For Mg2C (antifluorite), we look for the thickness of a film with (111) faces that gives a band gap of 0.443 eV (within 0.010 eV). Calculations with BEEF-vdW in VASP 6.6.1 will tell us. Runs are possible at 9.4, 12.5, 15.7 and 18.8 Å, and at no other setting.

First try: 12.5 Å. This gives 0.560 eV.

The result lies above the target. One run gives no direction, so we test 9.4 Å. That gives 0.438 eV. This is close enough to the target of 0.443 eV. We stop here.